Runs with PBE+D3(BJ) in VASP 6.6.1 are used to find a crystal with a minimum direct gap of 3.323 eV, within 0.100 eV. There are 14 crystals that contain tin to choose from, and they are calculated one at a time. For each candidate, the formation energy is already known from previous calculations. The table collects these values.

| candidate | formation energy (eV/atom) |
|---|---|
| PtSn3Se3S5 (Pm) | −0.449 |
| Ca2CdSnF8 (P4mm) | −2.925 |
| ZrSn2SeS5 (P3m1) | −0.872 |
| SnPb3I8 (P2/m) | −0.905 |
| PtSn2Se2S4 (C2/m) | −0.482 |
| Hf2SnSe3S3 (Cm) | −1.109 |
| Hf2TiSnS8 (P2/m) | −1.293 |
| Sn2SeS3 (Pmn2_1) | −0.483 |
| Sn2Se3S (Pm) | −0.402 |
| Ba2SnPbF8 (P4mm) | −3.124 |
| MgSn5O6 (Pmm2) | −1.514 |
| CdSnO2 (Imma) | −1.055 |
| TiSnN2Cl2 (Pmm2) | −0.864 |
| ZrSn4Se10 (P-3m1) | −0.561 |

For crystals that contain tin, earlier results link formation energy and minimum direct gap. A higher value of one mostly comes with a lower value of the other. The choice of candidates follows this.

The search starts with PtSn3Se3S5. The result is 0.684 eV.

This is below the target. The next crystal is Ba2SnPbF8, whose formation energy of −3.124 eV/atom is lower. It gives 3.445 eV.

The straight line through the last two results points to a formation energy of about −3.006 eV/atom. The next candidate is Ca2CdSnF8, at −2.925 eV/atom. Its value is 3.275 eV.

This value is close enough to the target. No further crystal is checked.